Which biaxial strain in the (100) plane gives HgCl (I4/mmm) the wanted effective electron mass

At which biaxial strain in the (100) plane does HgCl (I4/mmm) reach an effective electron mass of 0.76 mₑ, to within 0.01 mₑ? This is settled by r2SCAN calculations run in VASP. No relaxation was part of these runs. The structures had already been relaxed with r2SCAN+D3(BJ). Only -2, -1, 0, +1 and +2 % are available as settings for the runs.

The search starts at 0 %, which gives 0.60 mₑ.
That is too low, and one run does not show which way to move, so a second run goes at +2 %. It gives 0.76 mₑ.
Close enough to 0.76 mₑ. Done after two runs.